We determine the share of Ta replaced by Nb at which the lattice parameter a of NaTaO3 (cubic perovskite) reaches 3.918 Å within 0.001 Å, using LDA calculations in VASP. Calculations are available only at the following settings: 0, 25, 50, 75 and 100 %.

The first setting, 100 %, yields 3.916 Å. An extreme setting was tried first. Its result was too low, which leaves only the settings on one side of it. Of these, 75 % is run next and gives 3.918 Å. This lies within the tolerance, and the search ends.